Searching crystals that contain tin for a chosen elastic constant C33

Among 10 crystals that contain tin, we search for one whose elastic constant C33 equals 595.5 GPa to within 10.0 GPa. Each candidate is calculated in turn with LDA in VASP. Earlier calculations give the mean nearest-neighbour distance of each candidate, as listed in the following table.

| candidate | mean nearest-neighbour distance (Å) |
|---|---|
| AgAu2Sn (P-6m2) | 2.733 |
| Si2Ge3Sn (I-4m2) | 2.444 |
| MgSn2Br6 (P-31m) | 2.715 |
| SnSiO4 (I4_1md) | 1.803 |
| Mg2ZrSnO6 (P4/mmm) | 2.157 |
| ZrGe2SnO6 (P4/mmm) | 2.167 |
| LiAuSn2 (P-3m1) | 2.697 |
| BaSn2PbO6 (P4/mmm) | 2.198 |
| Ca2TiSnO6 (P4/mmm) | 2.088 |
| SnSiO4 (I-4m2) | 1.822 |

For crystals that contain tin, earlier results indicate that the elastic constant C33 is mostly lower where the mean nearest-neighbour distance is larger. This relation helps in choosing which candidate to try.

The first candidate is MgSn2Br6, and its elastic constant C33 comes out as 50.2 GPa. Being below the target, this result leads us to SnSiO4 (I4_1md), which has a smaller mean nearest-neighbour distance of 1.803 Å. The calculation returns 595.8 GPa. This crystal is therefore the one being looked for, and the search stops.